Screening crystals that contain caesium for a given band gap

Which of 10 crystals that contain caesium has a band gap of 2.005 eV, within 0.200 eV? To answer this, I calculated the band gap of one candidate after another with PBE0@PBE in GPAW. The structures used here are those obtained from an earlier relaxation with r2SCAN.

For all candidates, the mean atomic mass is known beforehand. The values are listed below.

```
candidate                   mean atomic mass (u)
CsKGe2Br6 (Pm)                              79.7
CsI (CsCl type)                            129.9
Cs2SnI4BrCl (I4mm)                         111.9
Cs2AgSbBr6 (Fm-3m)                          97.5
Cs2SnPbBrCl5 (I4mm)                         84.9
CsClO4 (F-43m)                              38.7
CsMgBr3 (R-3m)                              79.4
CsPbCl3 (cubic perovskite)                  89.3
Cs3Mg3BrCl8 (Cm)                            55.7
CsAlS2 (C2/c)                               56.0
```

Earlier results for crystals that contain caesium show that those with a higher mean atomic mass mostly have a smaller band gap. I used this to guide the choice of the next candidate. For the first candidate, Cs3Mg3BrCl8, the calculation gives 6.746 eV. To bring the result down, I turned to Cs2SnI4BrCl, which has a higher mean atomic mass of 111.9 u. Its result is 1.981 eV. That is within the tolerance of the target, and I stopped the search at this crystal.